For ScTaO4 (P2/c), the question is which biaxial strain in the (001) plane gives a density of 7.024 g/cm³, to within 0.020 g/cm³. It is answered with PBEsol calculations in the unnamed code. The available settings are limited to -4.5, -3, -1.5 and 0 %.

First run: 6.951 g/cm³ at 0 %. The value so far is too low. Since stretching a crystal usually lowers its density, the next setting is -3 %, which gives 7.206 g/cm³.

By a linear estimate the target lies at about -0.9 %. The nearest setting is -1.5 %, and it returns 7.074 g/cm³. Neither -1.5 % nor 0 %, adjacent among the available settings, lands within the tolerance of the target value, though 7.024 g/cm³ lies between their results. Closest: -1.5 %, giving 7.074 g/cm³. Interpolating linearly gives roughly -0.9 %.